The task is to identify which of 9 films that contain barium has an electron affinity of 2.127 eV, within 0.100 eV. The electron affinity is calculated with PBEsol in Quantum ESPRESSO 7.5, one candidate at a time.

For each candidate, the band gap is available from earlier calculations. The values are as follows.

```json
[
  {"candidate": "BaSnO2(010)", "crystal structure": "P2_1/c", "film": "5.5 Å", "band gap (eV)": 2.56},
  {"candidate": "Ba2Bi2Se3O2(010)", "crystal structure": "C2/m", "film": "8.3 Å", "band gap (eV)": 1.47},
  {"candidate": "BaSnS2(010)", "crystal structure": "P2_1/c", "film": "18.0 Å", "band gap (eV)": 1.67},
  {"candidate": "BaSr4O5(010)", "crystal structure": "Immm", "film": "5.2 Å", "band gap (eV)": 2.17},
  {"candidate": "BaSrNF(11-20)", "crystal structure": "R3m", "film": "5.8 Å", "band gap (eV)": 0.38},
  {"candidate": "BaFe2S2O(100)", "crystal structure": "Pmmn", "film": "3.8 Å", "band gap (eV)": 0.15},
  {"candidate": "BaCl2(10-10)", "crystal structure": "P-62m", "film": "13.9 Å", "band gap (eV)": 4.62},
  {"candidate": "BaHfS3(11-20)", "crystal structure": "P3m1", "film": "6.7 Å", "band gap (eV)": 2.01},
  {"candidate": "Ba2ZrO4(001)", "crystal structure": "I4/mmm", "film": "20.2 Å", "band gap (eV)": 2.94}
]
```

In earlier results for films that contain barium, the crystals with a larger band gap mostly have a smaller electron affinity. The search makes use of this.

BaSr4O5(010) is calculated first. Its electron affinity is 1.224 eV. The value is below the target. A smaller band gap is therefore sought, and Ba2Bi2Se3O2(010) (1.47 eV) is calculated next, giving 2.974 eV. A linear estimate from the two latest results gives a band gap of approximately 1.81 eV. Of the candidates not yet calculated, BaSnS2(010) lies nearest at 1.67 eV, and it yields 2.076 eV. It is thus the crystal that was sought, and the search ends here.